## Shear modulus among crystals that contain hydrogen

We seek, among 9 crystals that contain hydrogen, a crystal whose shear modulus is 69.7 GPa to within 2.0 GPa. Each candidate is calculated in turn using LDA in Quantum ESPRESSO.

For each candidate, the mean nearest-neighbour distance from earlier calculations is:

<table>
<tr><th>candidate</th><th>mean nearest-neighbour distance (Å)</th></tr>
<tr><td>MgH2 (rutile)</td><td>1.905</td></tr>
<tr><td>LaH2 (fluorite)</td><td>2.407</td></tr>
<tr><td>BaLiH3 (cubic perovskite)</td><td>2.112</td></tr>
<tr><td>VH2 (fluorite)</td><td>1.790</td></tr>
<tr><td>HfH2 (I4/mmm)</td><td>2.017</td></tr>
<tr><td>LiPbH3 (cubic perovskite)</td><td>1.998</td></tr>
<tr><td>LiSrH3 (cubic perovskite)</td><td>2.002</td></tr>
<tr><td>NbH2 (fluorite)</td><td>1.946</td></tr>
<tr><td>BaHF (half-Heusler)</td><td>2.642</td></tr>
</table>

In earlier results for crystals that contain hydrogen, crystals with a larger mean nearest-neighbour distance mostly have a lower shear modulus. This rule, which applies to crystals that contain hydrogen, directs the search. We begin with LiPbH3 and obtain 21.6 GPa. This is too low, so a crystal with a smaller mean nearest-neighbour distance is tried next: VH2, whose mean nearest-neighbour distance is 1.790 Å. It gives 99.8 GPa. A linear estimate based on the last two runs points to a mean nearest-neighbour distance of about 1.870 Å. MgH2, at 1.905 Å, is the nearest remaining choice and gives 33.8 GPa. The search for a crystal with 69.7 GPa ends without a match. The rule and the results so far place the required mean nearest-neighbour distance between 1.790 Å and 1.905 Å. No untried candidate has mean nearest-neighbour distance in this range. The closest of the computed values was that of VH2, namely 99.8 GPa.